This search concerns ZnCdO2 (P3m1) and its mean nearest-neighbour distance. The target is 2.0087 Å, with a tolerance of 0.0010 Å. The setting to vary is the biaxial strain in the (0001) plane, and the runs use PET-OMAD-S in UPET. We can run calculations at the following settings only: -2.4, -1.2, 0, +1.2 and +2.4 %.

The first setting tried is 0 %. The calculation gives 2.0145 Å. The current value is too high. From physics, stretching a crystal usually moves its atoms apart. The search therefore moves to −2.4 %. This run gives 2.0026 Å.

A straight line through the two latest runs suggests about −1.2 %. The run is made at −1.2 %, the closest available setting. It gives 2.0086 Å. The result falls inside the tolerance. The search is complete.